# Finding the share of Al replaced by Sc that gives MgZnAl4O8 (F-43m) a chosen maximum zone-centre vibration frequency

At which share of Al replaced by Sc does the maximum zone-centre vibration frequency of MgZnAl4O8 (F-43m) come to 909.7 cm⁻¹? The tolerance is 8.0 cm⁻¹. To answer this, I ran rigid-ion Morse calculations in LAMMPS 22 Jul 2025. Runs are possible only at the following settings: 25, 50, 75 and 100 %.

The first calculation is at 75 %. The result is 796.5 cm⁻¹. This is too low. One result is not enough to tell which way to change the setting. I therefore tried 50 %, which gives 850.8 cm⁻¹. Following a straight line through the last two points, the target lies near 23 %. The next run is therefore at 25 %. It gives 908.9 cm⁻¹. This result is within the tolerance of the target. The search ends here.